# Screening crystals of space group I4/mmm for a target density

This search covers 12 crystals of space group I4/mmm. The target is a density of 4.80 g/cm³, with a tolerance of 0.20 g/cm³, and I calculate the candidates singly with PBEsol in GPAW. For every candidate I already have the mean atomic mass, given in this table.

```
candidate,mean atomic mass (u)
Cd3SeS2,80
In3Pd,113
SiGe2,58
CaNi2Si2,43
Cu,64
Rb2MnF4,43
SrAl4,39
Na2MnF4,25
BaPd2As2,100
SrSnBi2,156
Si2Pb,88
K2MnF4,30
```

Earlier results for crystals of space group I4/mmm show that those with a higher mean atomic mass mostly have a higher density, and I used this to guide my choice.

Starting with SrSnBi2, I get 8.58 g/cm³ for the density.

Since the result is too high, I moved to BaPd2As2, whose mean atomic mass is lower at 100 u. The result is 8.01 g/cm³.

The value is above the target. I therefore chose CaNi2Si2, with its lower mean atomic mass of 43 u, and got 4.74 g/cm³.

This crystal meets the target of 4.80 g/cm³, and I stopped the search here.